At which share of Te replaced by Se does BaTe (rock salt) have a mean nearest-neighbour distance of 3.365 Å, to within 0.010 Å? We address this with PBEsol calculations in GPAW 26.7.0. Runs were possible only at the settings 0, 25, 50, 75 and 100 %.

The starting point is 50 %. It gives 3.387 Å. The target is lower than this. A second point at 0 % is taken to find the direction. It returns 3.477 Å. The change made things worse. We therefore go to the other side, at 100 %. It gives 3.283 Å. The runs at 50 % and 100 % lie on opposite sides of the target. The next setting, 75 %, lies between them. It yields 3.338 Å. Between 50 % and 75 % there is no further setting to try. The target of 3.365 Å falls between their results, yet neither is close enough. Of the two, 50 % comes closest with 3.387 Å. A straight line through both results crosses the target at roughly 61 %.